Search over strain along [001] under uniaxial stress for a wanted volume per atom of Mn2Fe2N (Cmmm)

It was to be found at which strain along [001] under uniaxial stress the volume per atom of Mn2Fe2N (Cmmm) comes to 10.04 Å³, within 0.01 Å³. For this, calculations were run with PBEsol in Quantum ESPRESSO. Runs can only be carried out at the following settings: -2.25, -1.5, -0.75 and 0 %.

First, a run at 0 % was made, giving 10.08 Å³. Because the result so far was too high and stretching a crystal usually gives it more volume, −1.5 % was chosen next. It gave 10.00 Å³. A linear estimate from the last two runs puts the target at about −0.75 %, so the nearest setting available, −0.75 %, was used next. It gave 10.04 Å³. With this result the target of 10.04 Å³ is reached within the tolerance, and the search was ended after three runs.